## Tuning the mean nearest-neighbour distance of In3As2P (I-4m2) by biaxial strain in the (001) plane

The question for this entry: at which biaxial strain in the (001) plane does the mean nearest-neighbour distance of In3As2P (I-4m2) reach 2.62 Å, within 0.01 Å? We answer it with SevenNet-l3i5 calculations in SevenNet. Runs are possible only at -1.5, 0, +1.5 and +3 %.

Starting point: 0 %, which gives 2.64 Å. Our last value was too high, and since stretching a crystal usually moves its atoms apart, we know where to look next. The run at −1.5 % gives 2.62 Å. The result lies within the tolerance, and we stop the search at this point.